This study searches 8 crystals that contain platinum for a bulk modulus of 213.6 GPa within 4.0 GPa. Each candidate is evaluated in turn with SevenNet-l3i5 as implemented in SevenNet.

Previously computed values of the formation energy are collected for all candidates in the following table.

```
candidate	structure	formation energy (eV/atom)
Ni5Pd2Pt	P4/mmm	0.0009
FeNi4Pt2	R-3m	0.0641
Hf2CuPt	P4/mmm	-0.5937
MnPtSb	half-Heusler	-0.3953
Fe4Co2NiPt	Cmmm	-0.1099
FeCo2Pt	Cm	-0.0753
PdPt3Ge4	Pm	-0.4865
V2PtP2Br2	C2/m	-0.6238
```

In the case of crystals that contain platinum, earlier work shows that a higher formation energy is largely associated with a higher bulk modulus, and the search is steered accordingly.

The search starts with Fe4Co2NiPt, yielding 176.0 GPa. The result is below the target, so FeNi4Pt2, with a higher formation energy of 0.0641 eV/atom, is calculated next and gives 248.3 GPa. A linear estimate from the last two results suggests that the target corresponds to a formation energy near −0.0194 eV/atom. The nearest remaining candidate is Ni5Pd2Pt, with 0.0009 eV/atom, which yields 186.1 GPa. On the basis of the results obtained and the rule guiding the search, the sought crystal is expected to have a formation energy between 0.0009 eV/atom and 0.0641 eV/atom. None of the remaining untested candidates falls within this interval, and the search therefore ends without a match after three runs. The closest result was obtained for Ni5Pd2Pt, at 186.1 GPa.